## Setting pressure so that C (P6_3/mmc) has the wanted lattice parameter c

We look for the pressure that brings the lattice parameter c of C (P6_3/mmc) to 6.2486 Å, within 0.0300 Å, calculating each setting with rev-vdW-DF2 in VASP. The settings available for the runs are 0, 2, 4 and 8 GPa, and no others.

Run one is at 0 GPa. It gives 6.6157 Å. So far the result is too high. We know that pressure usually shortens the lattice parameters, so the next run uses 2 GPa. It gives 6.3602 Å. The last step went the right way but not far enough, so we go further, to 4 GPa. It gives 6.1860 Å. We end the search without a match. The neighbouring settings 2 GPa and 4 GPa bracket the target of 6.2486 Å, yet both miss the tolerance. 4 GPa comes closest, giving 6.1860 Å, and a linear estimate puts the target at about 3.3 GPa.